This page records a search for the biaxial strain in the (111) plane that brings the mean nearest-neighbour distance of RbSnBr3 (cubic perovskite) to 3.1718 Å (tolerance 0.0007 Å), using PBE in VASP. I have -1, -0.5, 0, +0.5 and +1 % to choose from when setting up runs, and nothing in between.

The first run, at 0 %, gives 3.1856 Å. The result so far is too high. Since stretching a crystal usually moves its atoms apart, I moved to −0.5 %, which gives 3.1788 Å. The linear estimate from the last two points is about −1.01 %. I ran the closest available setting, −1 %, and got 3.1723 Å. That is within the tolerance, so the search ends here.